Runs with HSE06 in VASP 6.6.1 determine at which thickness of a hydrogen-capped film with (311) faces the band gap of Si (diamond) comes to 2.52 eV, within 0.05 eV. Calculations are available only at 6.6, 9.8, 13.1 and 16.4 Å.

At 16.4 Å, the first run yields 1.51 eV.

With the value of the first run too low at the extreme setting, the search can proceed in one direction only. It continues with 13.1 Å, giving 1.66 eV.

The change went the right way but fell short, so the next run is at 6.6 Å, giving 2.55 eV.

With the target of 2.52 eV met within tolerance, no further run is needed. The search took three runs.